We have 9 sheets that contain hafnium. We want one whose ionisation energy is 4.92 eV, give or take 0.06 eV. The ionisation energy comes from r2SCAN+rVV10 calculations in VASP, one crystal after another. Before these calculations, the structures had been relaxed with r2SCAN.

Earlier calculations give the band gap of each candidate:

| candidate | band gap (eV) |
|---|---|
| HfPtS4 | 1.1 |
| Hf2Se3S | 1.1 |
| HfSn2Se6 | 0.7 |
| HfS2 | 1.7 |
| Hf2TeSe2S | 0.5 |
| Hf4Te5Se3 | 0.2 |
| HfSn2S6 | 1.4 |
| HfPt2SnS8 | 1.3 |
| ZrHf3Te2Se4S2 | 0.4 |

For sheets that contain hafnium, a larger band gap mostly means a higher ionisation energy. We use this to choose the next candidate.

The search begins with HfPt2SnS8, which gives 6.58 eV. The result is above the target. Next: a crystal with a smaller band gap, namely Hf4Te5Se3 (0.2 eV). Result: 4.93 eV. This crystal meets the target of 4.92 eV. The search ends after two runs.